## Longitudinal speed of sound of crystals with the rock-salt structure that contain carbon: search for a target value

To find which of 12 crystals with the rock-salt structure that contain carbon has a longitudinal speed of sound of 6.09 km/s within 0.20 km/s, candidates are calculated singly with PBE in VASP 6.6.1.

The mean atomic mass is already known for each candidate:

| candidate | mean atomic mass (u) |
|---|---|
| HfC | 95.3 |
| NbC | 52.5 |
| VC | 31.5 |
| GeC | 42.3 |
| TiC | 29.9 |
| ZrC | 51.6 |
| SiC | 20.0 |
| CrC | 32.0 |
| WC | 97.9 |
| MoC | 54.0 |
| SnC | 65.4 |
| TaC | 96.5 |

Earlier results for crystals with the rock-salt structure that contain carbon show that those with a higher mean atomic mass mostly have a lower longitudinal speed of sound. This trend guided the choice of candidates.

First, SiC is calculated: 11.29 km/s. With the value too high, the next candidate is TaC, with a higher mean atomic mass (96.5 u). It yields 6.57 km/s. Too high, so the search moves to a higher mean atomic mass. WC, with 97.9 u, gives 6.18 km/s. This is the crystal that was looked for, and the search ends.